**InTe (rock salt): finding the pressure that gives a chosen maximum zone-centre phonon frequency without LO shift**

We seek the pressure at which the maximum zone-centre phonon frequency without LO shift of InTe (rock salt) comes to 104.95 cm⁻¹, within 2.00 cm⁻¹. Each run is a calculation with PBE+D3 in GPAW 26.7.0. Runs are possible at 0, 1.5, 3, 4.5 and 6 GPa and at no other setting.

The first run, at 0 GPa, gives 81.24 cm⁻¹. The opening run sat at one end of the range of settings. Its value is too low. This leaves only the settings on one side. The search continues with 1.5 GPa, which yields 90.83 cm⁻¹.

The last step went the right way but not far enough. The next run, further on at 4.5 GPa, gives 106.16 cm⁻¹. This meets the target of 104.95 cm⁻¹ within the tolerance. The search stops after three runs. By interpolation, a value of precisely 104.95 cm⁻¹ corresponds to about 4.26 GPa.